At which biaxial strain in the (001) plane does the band gap of Ge3SnO8 (Pmmm) come to 1.04 eV, within 0.07 eV? Calculations with PBE in GPAW 26.7.0 give the answer. Results can be looked up for the settings -3, -1.5, 0, +1.5 and +3 %, but not for any intermediate setting.

Starting at +1.5 %, we obtain 0.35 eV. Too low. Since one point says nothing about the direction, we make a second run at +3 %, which gives 0.00 eV.

The last two runs, joined by a straight line, point to about -1.5 %. The nearest available setting is -1.5 %. It gives 1.08 eV. Since this is within the tolerance, the search is complete.